For AlGaO3 (C2/m), the question is which strain along [010] under uniaxial stress gives a transverse strain of -0.4 % within 0.1 %. It is answered with MACE-MPA-0+D3(BJ) calculations, run in MACE 0.3.16. Calculations can be run only at the settings -3, -1.5, +1.5 and +3 %, so the answer has to be taken from among these values.

A first run is made at +3 %. It gives -0.9 %. It is known that a crystal that is stretched in one direction usually shrinks across it. As the value obtained so far is too low, the search moves to -1.5 %, and the result there is 0.4 %. Drawing a straight line through the two latest points puts the target at roughly +1.3 %. At +1.5 %, the nearest available setting, the result is -0.4 %. The target, -0.4 %, is reached within the tolerance, so the search ends.

The table below lists every run described above, in the order in which it was made.

```
strain (%),transverse strain (%)
3,-0.9
-1.5,0.4
1.5,-0.4
```